Which of 10 crystals of space group P1 has a longitudinal speed of sound of 3.383 km/s, within 0.200 km/s? We calculate the longitudinal speed of sound with PET-MAD-S 1.6+D3(BJ) in UPET 0.3.1, one candidate at a time.

Earlier calculations give us a starting point: the mean nearest-neighbour distance of each candidate, shown in the table below.

\begin{tabular}{lr}
\hline
candidate & mean nearest-neighbour distance (Å) \\
\hline
TaNbP2 & 2.52 \\
AlGa3In2AsP5 & 2.39 \\
Al3GaB2N6 & 1.69 \\
TaNb2VO10 & 1.80 \\
Al2Cu2TeSeS2 & 2.34 \\
Al4GaInN6 & 1.91 \\
GeSnTeS3 & 2.32 \\
Al2Ga3InN6 & 1.92 \\
Al4Cu4Te3SeS4 & 2.36 \\
Zn2Cd4Te5S & 2.60 \\
\hline
\end{tabular}

We can use what earlier results tell us about crystals of space group P1. In these, the ones with a larger mean nearest-neighbour distance mostly have a lower longitudinal speed of sound, and this steers the search.

First up is Al4GaInN6. Its longitudinal speed of sound is 8.602 km/s. The value lies above the target, so we turn to Zn2Cd4Te5S, whose mean nearest-neighbour distance of 2.60 Å is larger. It comes out at 3.449 km/s. With that, this crystal meets the target of 3.383 km/s, and no further candidates need checking.